Target: a mean nearest-neighbour distance of 1.5302 Å for KNO3 (R3m), within 0.0030 Å. Calculations with PBEsol in Quantum ESPRESSO search over pressure. The search is limited to runs at 0, 4, 8 and 16 GPa.

The search starts at 4 GPa and gets 1.5419 Å. Because pressure usually brings the atoms closer together, a value that is too high points to 8 GPa. That setting gives 1.5288 Å. That meets the target of 1.5302 Å within tolerance. The search stops here, after two runs.